Target: a minimum optical phonon frequency of 21.0 cm⁻¹ within 2.0 cm⁻¹. Candidates: 12 crystals of space group P3m1. Calculations: PBE+D3(BJ), VASP, one at a time. The table lists the volume per atom of each candidate as obtained in earlier calculations.

| candidate | volume per atom (Å³) |
|---|---|
| GaIn3Te4 | 33.98 |
| Re2SeS3 | 17.39 |
| Zn2PCl | 22.14 |
| BeCdSeS | 20.48 |
| GaIn3TeSe3 | 29.45 |
| Ga2SiTe | 25.55 |
| MgGeN2 | 11.99 |
| ZnHgS2 | 22.51 |
| ZnCdSe2 | 25.60 |
| AlBiAsP | 26.92 |
| Zn2SbI | 30.88 |
| HfTaSe3S | 21.79 |

The choice is guided by earlier results for crystals of space group P3m1, in which those with a larger volume per atom mostly have a lower minimum optical phonon frequency.

For MgGeN2, the first candidate, the minimum optical phonon frequency is 154.7 cm⁻¹. Too high, so a crystal with a larger volume per atom is next: GaIn3Te4, with volume per atom 33.98 Å³. It gives 19.9 cm⁻¹. The target is 21.0 cm⁻¹, and this crystal meets it. Total: two runs.